Among 14 films that contain tantalum, one with a work function of 3.67 eV (tolerance 0.04 eV) is wanted. Candidates are calculated singly with PBEsol in the unnamed plane-wave code. The mean nearest-neighbour distance of each candidate is known from earlier calculations:

| candidate | crystal structure | film | mean nearest-neighbour distance (Å) |
|---|---|---|---|
| Ta2AlC(11-20) | P6_3/mmc | 6.1 Å | 2.2466 |
| Ta5Re2W5Mo3(100) | – | 8 Å, Re at the surface | 2.5996 |
| TaW2Si6(100) | C2/m | 4.0 Å | 2.4270 |
| Ta10C3S5N2(11-20) | – | 8 Å, N at the surface | 2.2167 |
| TaMoN(110) | P4/nmm | 8.7 Å | 2.1236 |
| Ta2C(10-10) | – | 8 Å, Ta at the surface | 2.1346 |
| TaWSi2Ge2(010) | – | 8 Å, Ge at the surface | 2.5834 |
| TaNbC2(11-20) | R-3m | 7.9 Å | 2.1400 |
| TiTaAl2Ru4(11-20) | R-3m | 8.6 Å | 2.5506 |
| Ta2BP(11-20) | R-3m | 8.3 Å | 2.2691 |
| Ta10CoRuW8(110) | – | 9 Å, Co at the surface | 2.6699 |
| ScTaC2(11-20) | R-3m | 9.5 Å | 2.1286 |
| TiTaCN(11-20) | R3m | 7.7 Å | 2.0667 |
| Zr2TaSiC4(11-20) | P3m1 | 8.5 Å | 1.9995 |

Earlier results for films that contain tantalum show that those with a larger mean nearest-neighbour distance mostly have a larger work function. This guides the choice of the next candidate.

We start with TiTaAl2Ru4(11-20). Its work function comes out as 4.68 eV. Since the value is too high, we choose TiTaCN(11-20), whose mean nearest-neighbour distance is smaller at 2.0667 Å. The result is 3.68 eV. This crystal meets the target of 3.67 eV within tolerance, so the search stops.